Which of the 11 crystals that contain niobium has a formation energy of −1.583 eV/atom, within 0.070 eV/atom? We calculate the formation energy of one candidate after another with PBE in CP2K 2026.2.

For each candidate, the mean atomic mass is known in advance, as the following table shows.

```
candidate    structure  mean atomic mass (u)
Ti3Nb            Fm-3m                  59.1
ZrHfNbNiSi4         P1                  66.7
TaNbCoRu5         Pmm2                 104.8
NbMn2MoO8           Pm                  35.6
NbMo         CsCl type                  94.4
NbSO              Cmmm                  47.0
TiNbPC          P4/mmm                  45.9
TaNb3Bi4          Pmm2                 161.9
Hf2NbN3           Immm                  82.0
Nb2VN3            C2/m                  46.5
NbVC2             C2/m                  42.0
```

Earlier results for crystals that contain niobium show that those with a higher mean atomic mass mostly have a higher formation energy, and we use this to guide the choice of the next candidate.

Beginning with TaNbCoRu5, we find a formation energy of −0.154 eV/atom.

The result is too high, so we pick NbMn2MoO8, which has a lower mean atomic mass of 35.6 u. Its calculation gives −2.000 eV/atom.

A linear estimate based on the last two results gives a mean atomic mass of about 51.2 u, and NbSO, with 47.0 u, is closest among the remaining candidates. Its result is −1.627 eV/atom.

The search is thus finished after three runs, since this crystal is the one we set out to find.